**The volume per atom of MgZnCl4 (C2/m) as a function of share of Cl replaced by Br**

At which share of Cl replaced by Br does MgZnCl4 (C2/m) have a volume per atom of 25.8 Å³, within 0.2 Å³? Calculations with PBE+D3(BJ) in VASP provide the answer. Runs exist for 0, 37.5, 75 and 100 % and for no other settings, so the question has to be answered on this grid.

A first calculation at 75 % yields 24.9 Å³. Too low, then. To learn which way to go, a second run is made at 0 %, and it gives 21.6 Å³. A straight line through the last two runs reaches the target at about 95 %. The nearest setting available is 100 %, which gives 25.8 Å³. The result therefore meets the target of 25.8 Å³ within the tolerance, and we end the search.